**Picking one of the crystals of space group Cmmm that contain oxygen by its maximum lasting d-shell moment**

Among 13 crystals of space group Cmmm that contain oxygen, one with a maximum lasting d-shell moment of 4.806 μB is wanted. Results within 0.070 μB count as a match. The maximum lasting d-shell moment comes from PBEsol+DMFT calculations in w2dynamics 1.1.5 on the bands of Quantum ESPRESSO 7.5, done for one candidate after another. The atomic positions and cells were relaxed with r2SCAN beforehand. The DMFT results are for the paramagnetic state at 600 K. The next table shows one value per candidate. It is the maximum instantaneous d-shell moment, taken from earlier calculations.

```
candidate	max. instantaneous moment of a d shell (μB)
Hf3TiO8	1.137
BaMn3O4	4.805
BaPd3O4	0.769
V4C3O	1.758
ZrTi2O	1.595
SrCu2O3	0.921
RuSiO4	1.741
VIrO4	2.176
VSnO4	1.538
Sr2Cu3O5	0.907
NbRuO4	1.392
Sr4WMoO8	2.272
SrCu3O4	0.910
```

We use a trend to guide the search. For crystals of space group Cmmm that contain oxygen, earlier results link a larger maximum instantaneous d-shell moment to a larger maximum lasting d-shell moment in most cases.

1. The first candidate is NbRuO4. Its maximum lasting d-shell moment comes out as 0.862 μB.
2. This result is too low. So the next candidate should have a larger maximum instantaneous d-shell moment. I chose BaMn3O4, with a maximum instantaneous d-shell moment of 4.805 μB. It gives 4.783 μB.

The result lies within the tolerance. This crystal is the answer, found after two runs.